Co2PdPtSi2 (P-4m2): the strain along [001] under uniaxial stress required for a given density

It was to be found at which strain along [001] under uniaxial stress the density of Co2PdPtSi2 (P-4m2) comes to 9.279 g/cm³, within 0.010 g/cm³. For this, calculations were run with PBE in VASP. Only 0, +1.5, +3 and +4.5 % are available as settings for these runs.

First, a run at +1.5 % was made, giving 9.424 g/cm³. Because the result so far was too high and stretching a crystal usually lowers its density, +4.5 % was chosen next. It gave 9.284 g/cm³. The tolerance is met by this value, so the search was concluded.